## Results of the shear modulus search over crystals of 5 elements

Among 14 crystals of 5 elements, I looked for one with a shear modulus of 72 GPa, within 2 GPa, calculating one at a time with MACE-MPA-0+D3(BJ) in MACE 0.3.16. For each candidate, the volume per atom is known from previous calculations:

| candidate | structure | volume per atom (Å³) |
|---|---|---|
| CsRbMnHgF6 | P4_2/mmc | 17.8 |
| SrLi2TaNbO7 | I4mm | 12.1 |
| Ga2In8As8PN | C2 | 25.6 |
| Y2BiSb3Br2O8 | I4mm | 16.2 |
| Zn3Al2GaTl3O12 | Cm | 12.2 |
| Zn2Al2GaInO8 | Cm | 10.9 |
| Al6In2Te2Se3S3 | P3m1 | 26.4 |
| Ga9In3TeSe2S9 | P31m | 24.5 |
| Bi2Sb6Te6Se5S | Pm | 29.2 |
| BaSr2Si6N2O12 | P-3 | 13.2 |
| Zr3Hf3S2N6O | Cm | 13.3 |
| ZnBe3TeSe2S | Cm | 18.9 |
| AlGa2In5Te3Se5 | Pm | 30.0 |
| BaSrHfTiO6 | Pmmm | 13.4 |

To choose, I relied on what earlier results show for crystals of 5 elements: where the volume per atom is larger, the shear modulus is mostly lower. First up was Al6In2Te2Se3S3, with a result of 16 GPa. That is too low, so the next candidate needed a smaller volume per atom: SrLi2TaNbO7, with 12.1 Å³. It gave 73 GPa. That matches the target of 72 GPa, so the search among the crystals ended here after two runs.